Using PBEsol in Quantum ESPRESSO, we calculate the density of AlGaIn2O6 (P-6m2) at several settings of the biaxial strain in the (0001) plane, looking for the one that gives 6.03 g/cm³ within 0.01 g/cm³. Runs are available at 0, +1.2, +2.4 and +3.6 % and at no other settings.

A first calculation at 0 % yields 6.25 g/cm³. It helps to recall that stretching a crystal usually lowers its density. With the value too high, this points us toward +2.4 %, which gives 6.09 g/cm³. Drawing a straight line through the last two results, we expect the target near +3.3 %. We run at +3.6 %, the closest setting we can use, and get 6.02 g/cm³. That result is close enough to 6.03 g/cm³, and we can stop.